Among 12 crystals that contain selenium, we look for a maximum zone-centre phonon frequency without LO shift of 503.83 cm⁻¹, to within 10.00 cm⁻¹, running PBEsol in CP2K 2026.2 for one candidate after another. Earlier calculations give the mean nearest-neighbour distance of each candidate:

| candidate | structure | mean nearest-neighbour distance (Å) |
|---|---|---|
| Hg4Se3S | P3m1 | 2.63 |
| ZnCu2SiSe2S2 | C2 | 2.26 |
| ZnAu2SiSe2S2 | C2 | 2.30 |
| Sr4Te3Se | Pm-3m | 3.27 |
| Ca4Te3Se | Pm-3m | 3.11 |
| SiGeSe2S2 | C2 | 2.22 |
| Hf3PbSe8 | Cmmm | 2.63 |
| ZnAg2SiSe2S2 | C2 | 2.31 |
| Ba2HfSe2S2 | I4/mmm | 2.75 |
| TaNbSe8 | P422 | 2.60 |
| Nb2Se5 | C2/m | 2.40 |
| Li2ZnSiSe2S2 | C2 | 2.28 |

For crystals that contain selenium, a larger mean nearest-neighbour distance has mostly gone with a lower maximum zone-centre phonon frequency without LO shift in earlier results. The choice is guided by that.

The first candidate is ZnCu2SiSe2S2, and its maximum zone-centre phonon frequency without LO shift comes out as 465.64 cm⁻¹.

Since the result falls short of the target, SiGeSe2S2 follows, with a smaller mean nearest-neighbour distance of 2.22 Å, and yields 508.86 cm⁻¹.

With a result matching 503.83 cm⁻¹, this crystal is the one looked for. It took two runs.